For Au2S (Pn-3m), the pressure is sought at which the band gap equals 2.77 eV, with a tolerance of 0.02 eV. The values are obtained from calculations with HSE06+D3(BJ) in VASP 6.6.1. The calculations rest on crystal structures obtained beforehand by relaxation with r2SCAN. Only the settings 0, 1, 2 and 4 GPa are accessible to calculation.

A first calculation is carried out at 4 GPa and returns 2.70 eV. The search began at the edge of the range of settings, where the computed value proved too low. All remaining candidates lie on a single side, and among them 1 GPa is examined next, with a result of 2.88 eV.

Drawing a straight line through the two most recent runs gives an estimate of about 2.8 GPa. Of the available settings, 2 GPa lies nearest, and the run there gives 2.82 eV. The target of 2.77 eV is bracketed by the results for 2 GPa and 4 GPa, which are neighbours among the available settings, and neither is within the tolerance. The setting 2 GPa comes nearest, with 2.82 eV, and a straight-line interpolation suggests that the target corresponds to about 2.8 GPa.